### Finding a crystal with a target volume per atom among crystals of space group R3m

We want to find which of 16 crystals of space group R3m has a volume per atom of 12.89 Å³, within 0.70 Å³. We calculate the volume per atom for one candidate at a time with PBEsol in VASP.

The following table gives the mean atomic mass for each candidate, which is known before the search.

```
candidate    mean atomic mass (u)
BiSe3                         111
Al2Ga2SbAs3                    67
Zr4Te3SeS4                     80
ZrTiNb2N4                      48
ScInO3                         42
AlB3SbAs3                      51
ZnRuAs2                        79
Zn2In2CdO6                     52
LiMn3Fe2O8                     29
Al3GaBiAs3                     73
Mg2Zn3Se2S3                    50
AlIn3Sb3N                      94
CdNiTeSe                       94
MgSiGe                         42
ZnCd4Te5                      115
KTiSe2                         61
```

Earlier results for crystals of space group R3m show that those with a higher mean atomic mass mostly have a larger volume per atom. I use this to guide the choice. The search opens with AlB3SbAs3, which gives 17.02 Å³. To bring the result down, we look for a crystal with a lower mean atomic mass. LiMn3Fe2O8, at 29 u, gives 9.44 Å³. The value falls short of the target. We therefore try ScInO3, which has a higher mean atomic mass of 42 u, and obtain 12.79 Å³. That is close enough to 12.89 Å³, and the search ends with this crystal.